A search among crystals of space group R3 for a given volume per atom

The following question is considered: which of 8 crystals of space group R3 has a volume per atom of 13.58 Å³, within 0.10 Å³? The volume per atom is obtained with PBEsol in VASP, one candidate after another.

The following table gives the mean atomic mass of the candidates, which is available before any calculation is made.

```
candidate,mean atomic mass (u)
YScAlInO6,37.17
GaFeAs2O6,37.14
GeSb2O6,45.79
Au6AsPS6,105.72
Mg2TaMoO6,42.15
LaScAl2O6,33.38
Al2Ga3Bi3O12,54.10
Mg2TiGeO6,26.51
```

The selection makes use of the observation, from earlier results for crystals of space group R3, that a higher mean atomic mass is mostly accompanied by a larger volume per atom.

For the first candidate, YScAlInO6, the calculation gives 11.38 Å³.

A crystal with a higher mean atomic mass is needed because the last value is too low. The choice falls on Al2Ga3Bi3O12 (mean atomic mass 54.10 u), which gives 12.45 Å³.

Since the value falls short of the target, a candidate with a higher mean atomic mass is chosen, namely Au6AsPS6 (105.72 u). The calculation yields 20.51 Å³.

After three runs, the search was ended without a match. On the basis of the results obtained and the rule that guided the search, the wanted crystal would be expected to have a mean atomic mass between 54.10 u and 105.72 u, but none of the untried candidates falls in that interval. The closest result was obtained for Al2Ga3Bi3O12, with 12.45 Å³.